## Finding the strain along [111] under uniaxial stress that gives Si3As4 (P-43m) a target maximum zone-centre phonon frequency without LO shift

The aim was a maximum zone-centre phonon frequency without LO shift of 442.61 cm⁻¹ for Si3As4 (P-43m), to within 0.50 cm⁻¹, by adjusting the strain along [111] under uniaxial stress. The calculations used r2SCAN in VASP 6.6.1. No settings other than -4.5, -3, -1.5 and 0 % can be used for the runs.

At 0 %, the calculation gives 431.99 cm⁻¹.
With the first run at the end of the available range giving a value that is too low, all remaining settings lie on one side of it. Of these, -1.5 % is tried next and gives 435.76 cm⁻¹.
A straight line through the last two runs reaches the target at about -4.2 %. The nearest available setting is -4.5 %, which gave 442.36 cm⁻¹.
With the result inside the tolerance, the search stops at this point.